Searching among crystals that contain tin for a target band gap

Using HSE06 in VASP, we calculate the band gap of 14 crystals that contain tin one by one until a value of 4.409 eV, within 0.200 eV, is found. The calculations start from structures that had been relaxed with r2SCAN.

For all candidates, the mean atomic mass is known in advance, as given in the following table.

| candidate | structure | mean atomic mass (u) |
|---|---|---|
| Nb6InSn | Pm-3 | 98.9 |
| Zr2Sn2SeS7 | Cm | 60.3 |
| MgCu2SnS4 | I-42m | 49.8 |
| ZnSnTe2 | R-3m | 109.8 |
| Ba2SnO4 | I4/mmm | 65.3 |
| HfZn3SnO7 | I4mm | 50.4 |
| BeSn2PbAs4 | I-4 | 94.2 |
| CdSnO3 | R3m | 55.8 |
| In2CdSnAs2P2 | Fmm2 | 84.1 |
| BeCdSn2As4 | I-42m | 82.3 |
| SnS2 | Fd-3m | 60.9 |
| TiSnPb2O6 | Fm-3m | 67.7 |
| CdSnAs2 | R-3m | 95.2 |
| MgSnO3 | R-3 | 38.2 |

For crystals that contain tin, earlier results indicate that the band gap is mostly smaller when the mean atomic mass is higher. The search makes use of this.

The search begins with BeCdSn2As4. Its band gap is 0.627 eV.

With the result below the target, we continue with MgSnO3, whose mean atomic mass is lower at 38.2 u. It gives 4.514 eV.

This crystal matches the target of 4.409 eV within the tolerance and is the one that was looked for.